Aim: among 15 crystals that contain tantalum, find one with a formation energy of -0.976 eV/atom, within 0.040 eV/atom. Candidates are calculated one by one with PET-OMat-S in UPET 0.3.1.

From earlier calculations, the candidates have the following mean nearest-neighbour distances:

| candidate | structure | mean nearest-neighbour distance (Å) |
|---|---|---|
| TaW4N5 | P-6m2 | 2.21 |
| TaNi2Si | P4mm | 2.46 |
| Ta2Nb2CN3 | P3m1 | 2.21 |
| Ta5Si3 | P6_3/mcm | 2.61 |
| Ta6AlPt | Pm-3 | 2.67 |
| TaVN2 | Imm2 | 2.14 |
| TiTaNb2 | P4mm | 2.85 |
| Ta2VMo3 | P4/mmm | 2.74 |
| Ti3Ta3Al2 | R32 | 2.65 |
| TaAlCoIr | P4mm | 2.57 |
| TaP | WC type | 2.54 |
| Ta3N5 | Imm2 | 2.02 |
| Ti3TaSi3Ge | Pm | 2.51 |
| Na3TaS4 | I-43m | 2.54 |
| TaNb5CN2 | Cm | 2.18 |

For crystals that contain tantalum, earlier results suggest that the formation energy is mostly higher where the mean nearest-neighbour distance is larger, so the choice follows the mean nearest-neighbour distance.

Ta2VMo3 comes first. Its formation energy is -0.131 eV/atom. The result is too high. Next comes TaW4N5, whose mean nearest-neighbour distance is smaller (2.21 Å). It gives -0.397 eV/atom. This is too high. The next candidate should have a smaller mean nearest-neighbour distance. Ta3N5, at 2.02 Å, gives -0.962 eV/atom. This crystal fits the target, so the search stops here.